To find the biaxial strain in the (100) plane for which the volume per atom of TiVSi4 (F222) is 13.220 Å³ (within 0.040 Å³), I ran a series of r2SCAN calculations in VASP 6.6.1. Only -2, -1, 0, +1 and +2 % can be used as settings.

The first run, at +2 %, gives 13.669 Å³. At this point the result was too high. It is known that stretching a crystal usually gives it more volume, so the next run used +1 % and gave 13.445 Å³. Drawing a straight line through the two most recent results puts the target at roughly 0.0 %. The nearest setting I can use is 0 %. It gives 13.222 Å³. This is within the tolerance of the target, so I stopped the search here.

All runs discussed above are listed in the table that follows, from first to last.

```
strain (%)	volume per atom (Å³)
2	13.669
1	13.445
0	13.222
```